Which share of Co replaced by Ir brings the net spin moment per atom of Co (hcp) to 1.34 μB, within 0.05 μB? Calculations with PBE in VASP can answer this. Runs are possible at 0, 25, 50 and 75 % and at no other settings.

At 0 %, the calculation gives 1.60 μB. With the first run at the end of the available range giving a value that is too high, all remaining settings lie on one side of it. Of these, 50 % is tried next and gives 0.85 μB.

Drawing a straight line through the two most recent points puts the target near 17 %, so the next run is at 25 %, the closest setting available, and it yields 1.31 μB. This lies within the tolerance, so the search ends here.